One at a time, 8 crystals of space group R3m are calculated with SevenNet-0+D3(BJ) in SevenNet 0.13.0 until one shows a formation energy of -0.266 eV/atom, within 0.020 eV/atom. The table below summarises the volume per atom of the candidates, known from earlier calculations.

\begin{tabular}{lr}
\hline
candidate & volume per atom (Å³) \\
\hline
BiSbSe3 & 27.37 \\
MnCdSe2 & 26.76 \\
MnCdTe2 & 32.40 \\
GaInSeS & 25.30 \\
YAlO3 & 12.65 \\
Bi3SbSe6 & 27.81 \\
InSb3Te4Se2 & 29.23 \\
NbSbN2Cl2 & 17.88 \\
\hline
\end{tabular}

Since earlier results for crystals of space group R3m show a larger volume per atom mostly going with a higher formation energy, the candidates are chosen accordingly.

Calculated first, BiSbSe3 gives -0.365 eV/atom. With the result below the target, Bi3SbSe6 is chosen for its larger volume per atom of 27.81 Å³. It gives -0.394 eV/atom. The result for Bi3SbSe6 went the wrong way, which shows that the volume per atom is not the only thing that counts. The search continues from here. With the result below the target, InSb3Te4Se2 is chosen for its larger volume per atom of 29.23 Å³. It gives -0.253 eV/atom. The crystal thus meets the target within the tolerance, and the search ended.